## How I found the strain along [1-100] under uniaxial stress for a chosen mean nearest-neighbour distance in ScB2 (P6/mmm)

Here the goal is a mean nearest-neighbour distance of 2.0356 Å for ScB2 (P6/mmm), to within 0.0020 Å, by adjusting the strain along [1-100] under uniaxial stress. I did the calculations with PBE in SIESTA. My runs are limited to -1.5, -1, -0.5 and 0 %, with nothing in between.

My first run was at -1.5 %, which gives 2.0315 Å.

So far the value is too low. We know that stretching a crystal usually moves its atoms apart, so the next setting I tried was -1 %. It gave 2.0392 Å. Between the neighbouring settings -1.5 % and -1 %, the result crosses 2.0356 Å, yet both miss the tolerance. The best I have is -1 %, at 2.0392 Å. If you draw a straight line between the two, it reaches 2.0356 Å at about -1.23 %.